To establish the pressure that gives Zn4SeS3 (P-43m) a static permittivity of 8.72, within 0.06, a series of PBEsol calculations is run in VASP 6.6.1. Calculations are available only at 0, 5, 10 and 15 GPa.

The search begins at 10 GPa, where the result is 8.34. Since the result falls short of the target and the direction of the dependence is not yet known, a further run follows at 15 GPa. The result there is 8.11. A straight line through the last two runs reaches the target at about 1.7 GPa. The nearest available setting lies at 0 GPa, where the result is 9.33.

As the target falls between the values obtained at 0 GPa and 10 GPa, an intermediate run is made at 5 GPa. The result is 8.71. The result meets the target of 8.72 within the tolerance, so the search stops after four runs. Interpolated between the calculated points, exactly 8.72 would be attained at about 4.92 GPa.